Locating a given band gap among crystals of three elements

The aim was to find which of 9 crystals of three elements had a band gap of 3.636 eV, within 0.090 eV. The band gap was calculated with G0W0@LDA in ABINIT 10.8.3 for one candidate at a time. These calculations were performed on structures relaxed in advance with PBE+D3(BJ).

Values of the mean atomic mass, already known for every candidate, are given in the table below.

```
candidate	structure	mean atomic mass (u)
MgHgBr4	P-4m2	90.8
MgHgI4	P-4m2	122.1
ZrSnS4	P-3m1	56.4
AlBN2	P-6m2	16.5
ZrPI	P3m1	83.0
LiAlCl4	P-4m2	29.3
W2Te3Se	P3m1	138.2
GaInS2	R3m	62.2
MgHgCl4	P-4m2	61.1
```

In earlier results for crystals of three elements, crystals whose mean atomic mass was higher mostly had a smaller band gap. Candidates were chosen with this in mind.

The search began with GaInS2, which gave a band gap of 1.836 eV.

The value lay below the target, so the search moved to a lower mean atomic mass. For AlBN2, with 16.5 u, the calculation gave 3.822 eV.

A straight line through the last two results put the target at a mean atomic mass of about 20.8 u. Of the candidates left, LiAlCl4 came nearest, at 29.3 u, and it gave 3.613 eV.

This crystal matched the target of 3.636 eV, and the search ended after three runs.